The target is a mean nearest-neighbour distance of 2.6666 Å for HfSe2 (CdI2 type), with an accepted deviation of 0.0007 Å. The required share of Hf replaced by Zr is found from a series of PBE+D3(BJ) calculations in VASP 6.6.1. Calculations can be performed only at 0, 25, 50, 75 and 100 %.

At 100 %, a value of 2.6860 Å is obtained in the first run. The first run was made at the extreme setting of the range, and the value obtained there was too high. Only settings on one side remain, so 50 % is run next. It gives 2.6696 Å. To continue the change that moved the value toward the target, the next run is placed at 25 %. The result is 2.6681 Å.

The direction of the last step was correct, but its size was too small. A further step to 0 % gives 2.6664 Å. This result is accepted as within the tolerance, and the search is concluded. Interpolating between the calculated points, the setting for exactly 2.6666 Å is estimated to be about 2.9 %.